# Search for the strain along [010] under uniaxial stress that gives Y2HfGeO7 (Cm) the wanted volume per atom

Using Quantum ESPRESSO with PBEsol, a series of runs for Y2HfGeO7 (Cm) was made to locate the strain along [010] under uniaxial stress that gives a volume per atom of 15.05 Å³ to within 0.01 Å³. Only the settings -0.8, 0, +0.8 and +1.6 % were accessible in the calculations.

A value of 14.91 Å³ is obtained in the first run, at -0.8 %. Because stretching a crystal usually gives it more volume, a result that is too low points to 0 % as the next setting. That run gives 14.96 Å³. A straight line through the last two runs reaches the target at about +1.44 %. The nearest available setting is +1.6 %, which gives 15.05 Å³. This lies within the tolerance, so the search ends here.